The question here is at which biaxial strain in the (001) plane the strain normal to the plane of PtRu (P4/mmm) reaches 1.2 %, within 0.2 %. I answer it with calculations using WC in SIESTA. Runs are possible only at the following settings: -1.6, -0.8, +0.8 and +1.6 %.

I start at -1.6 %, which gives 1.7 %.

The value so far is too high. Since a crystal that is stretched in a plane usually gets thinner across it, the next run moves to +0.8 %, which gives -0.8 %.

The straight line through the two latest points crosses the target at roughly -1.12 %. At -0.8 %, the nearest setting, the value is 0.8 %.

Result: no suitable setting. -1.6 % and -0.8 % are adjacent, and the target of 1.2 % falls between their values, though neither is within the tolerance. Of the two, -0.8 % is closer, giving 0.8 %. Linear interpolation suggests the target would be met at about -1.16 %.